Starting from 11 crystals that contain zinc, candidates were calculated one by one with PBEsol in Quantum ESPRESSO 7.5 to find one with a formation energy of -0.710 eV/atom, within 0.070 eV/atom. For each candidate, the volume per atom from earlier calculations is given here.

| candidate | structure | volume per atom (Å³) |
|---|---|---|
| ZnCr4CuO8 | I-4m2 | 10.0 |
| KZnP | P6_3/mmc | 23.6 |
| Ca6Ti2ZnCoO12 | R32 | 11.7 |
| Zn4InAs3 | P4/mmm | 20.0 |
| ZnBe3Se4 | P3m1 | 18.2 |
| MgZn3O4 | Cm | 11.8 |
| ZnBe2N2 | P-3m1 | 7.6 |
| HfZnGeSnO6 | R3 | 12.1 |
| ZnPbTe2 | R3m | 35.5 |
| ZnTe | P6_422 | 25.1 |
| VZn3N3 | P6_3/mmc | 11.8 |

Among crystals that contain zinc, a larger volume per atom mostly went with a higher formation energy in earlier results, and the search made use of this.

The search began with Ca6Ti2ZnCoO12, whose formation energy came out as -2.748 eV/atom.

The value fell short of the target, so the search moved to a larger volume per atom, taking ZnPbTe2 (35.5 Å³). It gave -0.209 eV/atom.

The value exceeded the target, so the search moved to a smaller volume per atom, taking KZnP (23.6 Å³). It gave -0.449 eV/atom.

Being too high, this pointed to a crystal with a smaller volume per atom. The choice was ZnBe3Se4, with 18.2 Å³, and it gave -0.732 eV/atom.

This was the crystal that had been looked for, and the search ended after four runs.